Adjusting the biaxial strain in the (001) plane to give Ti2CrN3 (Immm) a chosen mean nearest-neighbour distance

For Ti2CrN3 (Immm), the task is to find the biaxial strain in the (001) plane at which the mean nearest-neighbour distance comes to 2.0785 Å, give or take 0.0010 Å. The runs were done with SevenNet-0 in SevenNet 0.13.0. One thing to be aware of is that the setting cannot be varied freely. Runs are possible at -1.6, -0.8, 0, +0.8 and +1.6 % and at no other values.

Starting at 0 %, the value is 2.0826 Å. The current result is too high, and stretching a crystal usually moves its atoms apart. Putting those two together, the next setting to try was -1.6 %. It gave 2.0594 Å. The results at -1.6 % and 0 % bracket the target. A run at -0.8 %, between them, gives 2.0755 Å. The search ends without a match. The target of 2.0785 Å falls between the results for the neighbouring settings -0.8 % and 0 %, and both miss it by more than the tolerance. -0.8 % comes closest, with 2.0755 Å. Interpolating linearly, the target would be reached at roughly -0.46 %.